The task: among 11 crystals that contain tin, find one whose density is 6.646 g/cm³, within 0.300 g/cm³. We run PBEsol in the unnamed plane-wave code for one crystal at a time.

For each candidate we already know the mean atomic mass. The table lists it.

```json
[
  {"candidate": "HfSnO4", "structure": "P2_1/c", "mean atomic mass (u)": 60.20},
  {"candidate": "Mg2GeSnAs3P", "structure": "P1", "mean atomic mass (u)": 61.96},
  {"candidate": "HfSn2", "structure": "P6_222", "mean atomic mass (u)": 138.64},
  {"candidate": "Co2CuAg3Sn2", "structure": "Amm2", "mean atomic mass (u)": 92.81},
  {"candidate": "GeSn5C4", "structure": "R3m", "mean atomic mass (u)": 71.42},
  {"candidate": "In5Sn", "structure": "C2", "mean atomic mass (u)": 115.47},
  {"candidate": "SnPbO3", "structure": "cubic perovskite", "mean atomic mass (u)": 74.78},
  {"candidate": "Sr2CaGa3Sn3H3", "structure": "R3", "mean atomic mass (u)": 65.30},
  {"candidate": "HfSiGeSnO8", "structure": "Cmm2", "mean atomic mass (u)": 43.83},
  {"candidate": "Ag2AuSn", "structure": "P-3m1", "mean atomic mass (u)": 132.85},
  {"candidate": "Ag2AuSn", "structure": "Pm", "mean atomic mass (u)": 132.85}
]
```

Among crystals that contain tin, a higher mean atomic mass mostly goes with a higher density, according to earlier results. That helps us pick the next candidate. First candidate: Sr2CaGa3Sn3H3. Its density is 5.236 g/cm³. Too low. The next candidate should have a higher mean atomic mass. We choose Co2CuAg3Sn2, whose mean atomic mass is 92.81 u, and get 9.852 g/cm³. Draw a straight line through the last two results. It reaches the target near a mean atomic mass of 73.70 u. The closest remaining candidate is SnPbO3 (74.78 u), and it gives 9.194 g/cm³. The result is too high. We move to a lower mean atomic mass and take GeSn5C4 (71.42 u). It gives 6.605 g/cm³. So the search ends here, after four runs. This is the crystal we wanted.